The task here is to find the strain along [110] under uniaxial stress at which LaMgHg2 (Heusler) has a density of 9.05 g/cm³, allowing 0.01 g/cm³ either way. The calculations use PBE in VASP. The settings at which I am able to carry out runs are -1, 0, +1 and +2 %.

I start with a run at 0 % and obtain 9.08 g/cm³. My result is too high at this point. Since stretching a crystal usually lowers its density, the next setting should be +1 %. It gives 9.05 g/cm³. That is close enough to the target of 9.05 g/cm³, and I stop after two runs.